The question here is at which thickness of a film with (11-20) faces the mean nearest-neighbour distance of Mg2Zn2SeS3 (P3m1) reaches 2.3451 Å, within 0.0010 Å. It is answered with WC calculations in SIESTA. Calculations for this entry are available only at 3.9, 5.9, 7.9 and 9.8 Å.

The opening run is made at 5.9 Å and comes out at 2.3580 Å. The value lies above the target. With only one point it is unclear in which direction to move, so the next run is at 7.9 Å. It gives 2.3582 Å. The last step went the wrong way, so the next run is at 3.9 Å, on the other side, and gives 2.3452 Å. The value is close enough to the target of 2.3451 Å, which ends the search after three runs.